Using PBEsol in VASP, we search for the pressure that gives TiCoAs (half-Heusler) a lattice parameter a of 5.4871 Å, within 0.0050 Å. Only the settings 0, 2.5, 5 and 10 GPa were available for the calculations.

At 2.5 GPa, the first calculation gives 5.5134 Å.
The value so far is too high. Since pressure usually shortens the lattice parameters, the next setting should lie on the side that corrects this, so we try 5 GPa, which gives 5.4901 Å.
With this result inside the tolerance, we can stop the search.